## Searching films that contain yttrium for a wanted ionisation energy

Sought is a crystal among 10 films that contain yttrium whose ionisation energy lies within 0.100 eV of 5.958 eV. Calculations use PBE in SIESTA 5.4.2, one candidate after another.

From earlier calculations, the candidates have the band gaps shown in the table.

| candidate | crystal structure | film | band gap (eV) |
|---|---|---|---|
| YSc2GaIn2N6(110) | – | 10 Å, Ga at the surface | 0.4 |
| YSc2InN4(100) | I-4m2 | 11.7 Å | 0.9 |
| YAlO3(11-20) | R-3c | 10.6 Å | 4.0 |
| YTaO4(001) | P2_1/c | 7.5 Å | 3.9 |
| Y2ScBiN4(11-20) | – | 8 Å, Bi at the surface | 1.4 |
| Y2ScGaN4(11-20) | – | 8 Å, Ga at the surface | 1.3 |
| LuYV2O8(100) | I-4m2 | 7.1 Å | 3.0 |
| Y2ScNbO7(010) | Cm | 4.8 Å | 3.5 |
| LaLu2YO6(11-20) | – | 8 Å, Y at the surface | 2.8 |
| YScInN3(110) | I4mm | 7.1 Å | 0.8 |

Among films that contain yttrium, a larger band gap has mostly gone with a higher ionisation energy in earlier results, so the search uses this as a guide.

The search begins with LaLu2YO6(11-20), which gives 4.148 eV. That is too low, so a crystal with a larger band gap comes next: YAlO3(11-20), with a band gap of 4.0 eV. It gives 6.388 eV. Next comes YTaO4(001), whose band gap of 3.9 eV is nearest to 3.8 eV, where a straight line through the last two results reaches the target. It gives 5.910 eV. This is the crystal that was looked for, so the search ends here.